W4Se7S (P3m1): the biaxial strain in the (0001) plane required for a given band gap

What biaxial strain in the (0001) plane brings the band gap of W4Se7S (P3m1) to 0.524 eV, within 0.040 eV? This was settled by calculations with PBE, using CP2K. The crystal structures had been relaxed with PBE+D3(BJ) before these calculations were made. The answer has to be looked for among -2.4, -1.2, 0, +1.2 and +2.4 %, since runs are possible at these settings only.

First, a run at 0 % was made, giving 0.738 eV. Too high a value was obtained, and one run does not show which way to go. A second run at −2.4 % gave 0.788 eV. This moved away from the target, and the next run was made on the other side, at +1.2 %. It gave 0.662 eV. Going further in the same direction, a run at +2.4 % was made, giving 0.444 eV. No setting was found that meets the tolerance. The target of 0.524 eV lies between the results for the neighbouring settings +1.2 % and +2.4 %, but neither is close enough. The closest is +2.4 %, with 0.444 eV. A straight line between the two results reaches the target at about +2.0 %.